Here the minimum direct gap of Al4As2PN (R3m) should come out at 1.033 eV, within 0.009 eV. The unknown is the pressure. We search for it with B3LYP runs in VASP 6.6.1. The structures were relaxed beforehand with r2SCAN. The available settings are 0, 3, 6 and 9 GPa. No others can be run.

The first run is at 6 GPa. It gives 0.986 eV. That is too low. A second point is needed to see the trend. At 3 GPa the value is 0.929 eV. A straight line through the last two runs reaches the target at about 8.5 GPa. The nearest setting available is 9 GPa. It gives 1.032 eV. This is within the tolerance, so the search ends.

Here are all the runs from this section, listed in the order they were made.

| pressure (GPa) | minimum direct gap (eV) |
|---|---|
| 6 | 0.986 |
| 3 | 0.929 |
| 9 | 1.032 |